**ZnS (R3m): reaching a set band gap by adjusting strain along [11-20] under uniaxial stress**

For ZnS (R3m), I want to know at which strain along [11-20] under uniaxial stress the band gap equals 3.69 eV to within 0.01 eV. I run VASP with mBJ at a series of settings to find out. I did not relax the structures in this step. They come from an earlier relaxation with PBEsol. I can only run calculations at the following settings: -3.6, -2.4, -1.2 and 0 %.

At 0 % I get 3.83 eV.

Since the first value, taken at one end of the available settings, was too high, the remaining candidates all lie on a single side. Next comes −1.2 %, and it gives 3.80 eV.

The last step went the right way but not far enough, so I moved on to −3.6 %, which gives 3.69 eV.

This meets the target within the tolerance, so I concluded the search after three runs.